Goal: find the share of O replaced by Se that brings the formation energy of HfTa3O8 (Pmmm) to −0.914 eV/atom, give or take 0.080 eV/atom. Method: PBEsol, code: the unnamed code. The setup allows runs at 0, 37.5, 62.5, 87.5 and 100 % and at nothing in between.

Our first setting is 100 %. It gives −0.722 eV/atom. With the first run at an end of the range and its value too high, there is just one side left to search. Next in line is 62.5 %, giving −1.430 eV/atom. Fitting a straight line to the last two runs gives an estimate of about 90 %. We take 87.5 %, as close as we can get, and obtain −0.917 eV/atom. This is within the tolerance, and the search is complete after three runs.

The runs described above are listed below in the order in which they were made.

| share replaced (%) | formation energy (eV/atom) |
|---|---|
| 100 | −0.722 |
| 62.5 | −1.430 |
| 87.5 | −0.917 |